**Finding the biaxial strain in the (100) plane at which As2Te2S (C2/m) has the desired density**

Calculations with LDA, run in CP2K 2026.2, are used to find the biaxial strain in the (100) plane that gives As2Te2S (C2/m) a density of 5.80 g/cm³ within 0.01 g/cm³. Runs can be carried out at the following settings only: -1.2, 0, +1.2 and +2.4 %.

The first run, at 0 %, gives 5.90 g/cm³.

The value obtained is too high. Physically, stretching a crystal usually lowers its density. The search accordingly proceeds to +2.4 %, with a result of 5.73 g/cm³.

By a linear estimate from the last two runs, the target lies near +1.4 %. The closest available setting, +1.2 %, gives 5.81 g/cm³.

The target is 5.80 g/cm³, and this result falls within the tolerance. The search ends after three runs.

For reference, the runs are collected in the following table in the order carried out.

| strain (%) | density (g/cm³) |
|---|---|
| 0 | 5.90 |
| 2.4 | 5.73 |
| 1.2 | 5.81 |